The question is which of 10 crystals that contain zinc has a minimum direct gap of 1.55 eV, within 0.05 eV. The minimum direct gap is calculated for one candidate at a time with PBEsol+U in the unnamed code.

The table below gives the known mean atomic mass of every candidate.

```
candidate           mean atomic mass (u)
BaZnSO (Cmcm)                      62.69
CdZnS2 (R3m)                       60.48
Mg3Zn2CdO6 (P31m)                  34.34
ZnCdSe2 (R3m)                      83.93
ZnAlInO4 (R3m)                     38.74
Mg3Zn2CdTe6 (P31m)                 90.14
Mg3Zn2CdSe6 (P31m)                 65.83
ZnTe (zinc blende)                 96.49
MgZnSe2 (P3m1)                     61.91
MgZnO2 (R-3m)                      30.42
```

Earlier results for crystals that contain zinc show that those with a higher mean atomic mass mostly have a smaller minimum direct gap. This guides the choice of candidates. The first calculation concerns MgZnO2. Its minimum direct gap comes out at 3.16 eV. Since the value exceeds the target, the next candidate should have a higher mean atomic mass. The calculation for ZnCdSe2, whose mean atomic mass is 83.93 u, gives 0.66 eV. Joining the last two results by a straight line places the target near a mean atomic mass of 64.88 u. Among the candidates left, Mg3Zn2CdSe6 (65.83 u) is the closest, and its calculation yields 1.55 eV. The result matches the target of 1.55 eV within the tolerance, so this crystal is the one sought, found after three runs.